From a set of 10 crystals of space group P3m1, a crystal with a lattice thermal conductivity at 300 K of 39.37 W/(m K), within 3.00 W/(m K), is to be found by successive PET-OMAD-S calculations with UPET.

The following table lists the candidates together with their transverse speed of sound, taken from earlier calculations.

| candidate | transverse speed of sound (km/s) |
|---|---|
| MgCdSeS | 1.873 |
| Al2Ga4Sb3P3 | 2.572 |
| In6SbAs4P | 1.857 |
| Cd2HgS3 | 1.647 |
| ScAlN2 | 4.403 |
| Al3Sb2As | 2.678 |
| Cd2HgSe3 | 1.479 |
| Cd2HgTe3 | 1.358 |
| InAlN2 | 3.598 |
| ZnCdO2 | 2.054 |

The choice of candidates is guided by earlier results for crystals of space group P3m1, in which those with a higher transverse speed of sound mostly show a higher lattice thermal conductivity at 300 K.

1. Cd2HgTe3 is calculated first and gives 1.44 W/(m K).
2. The value falls short of the target, so a candidate with a higher transverse speed of sound is chosen. For Al3Sb2As (2.678 km/s), 27.03 W/(m K) is obtained.
3. Taking a straight line through the preceding two results, a transverse speed of sound near 3.315 km/s is predicted. Among the remaining crystals, InAlN2 (3.598 km/s) is nearest and yields 78.36 W/(m K).

The wanted crystal could not be located among the candidates examined. It is inferred from the results and the governing rule that its transverse speed of sound lies between 2.678 km/s and 3.598 km/s, a range in which no untried candidate is found. Across the three runs performed, the closest value, 27.03 W/(m K), was computed for Al3Sb2As.